The target was an electron affinity of 4.47 eV, within 0.05 eV, among 12 films with (11-20) faces. Calculations used LDA in GPAW, one candidate at a time. The crystal structures had been relaxed with PBE before these calculations.

For reference, the candidates' band gaps from earlier calculations were as follows.

| candidate | crystal structure | film | band gap (eV) |
|---|---|---|---|
| GaInAsN(11-20) | P3m1 | 3.7 Å | 1.38 |
| KYF4(11-20) | – | 8 Å, K at the surface | 6.31 |
| Si3Sn(11-20) | P3m1 | 12.2 Å, H-capped | 0.75 |
| GeSnTeS(11-20) | R3m | 6.3 Å | 0.59 |
| CuCl(11-20) | wurtzite | 3.8 Å | 1.55 |
| Cd2HgSeS2(11-20) | P3m1 | 8.5 Å | 1.06 |
| CdHg2S3(11-20) | P3m1 | 6.3 Å | 1.03 |
| GaAlP2(11-20) | P3m1 | 9.7 Å | 1.60 |
| In2B2AsP3(11-20) | – | 7 Å, As at the surface | 0.44 |
| Ga2PN(11-20) | P3m1 | 5.3 Å | 0.88 |
| CuAgBr2(11-20) | P3m1 | 8.3 Å | 1.10 |
| Sn3Te2Se(11-20) | P-3m1 | 8.9 Å | 0.59 |

The choice of candidates followed a trend seen in earlier results for films with (11-20) faces: where the band gap was larger, the electron affinity was mostly smaller. For GaInAsN(11-20), the first candidate, the result was 3.86 eV. Since the value fell short of the target, In2B2AsP3(11-20) was chosen for its smaller band gap of 0.44 eV. Its result was 4.56 eV. Above target, so the search moved to a larger band gap: GeSnTeS(11-20) (0.59 eV) gave 4.45 eV. It matched 4.47 eV within the tolerance, which identified it as the crystal looked for. The search took three runs.